Among 12 crystals that contain potassium, which one has a band gap of 7.35 eV (within 0.20 eV)? We compute candidates singly with r2SCAN in GPAW. We take the crystal structures from an earlier relaxation with PBEsol.

The mean atomic mass is known beforehand for every candidate, as the table shows.

```
candidate          mean atomic mass (u)
KAsF6 (R-3m)                       28.5
K2AlF5 (P4/mmm)                    25.0
KCu3S2 (C2/m)                      49.0
KInP2Te7 (C2)                     100.8
KScO2 (I4_1/amd)                   29.0
KScTi2O6 (I-42m)                   27.6
K2AgCl3 (P-3m1)                    48.7
KCaZrBiO6 (F-43m)                  47.5
KYSO (Pmm2)                        44.0
KNaHgTe2 (P-4m2)                  103.6
K2PtCl6 (Fm-3m)                    54.0
CsK3F4 (Pm-3m)                     40.8
```

For crystals that contain potassium, earlier results link a higher mean atomic mass mostly to a smaller band gap. We pick candidates with this in mind.

We start with K2AgCl3, which gives 3.37 eV. Too low, so we turn to a lower mean atomic mass and pick K2AlF5 (25.0 u). The result is 7.43 eV. With this the target 7.35 eV is reached, and this crystal is our answer. The search uses two runs.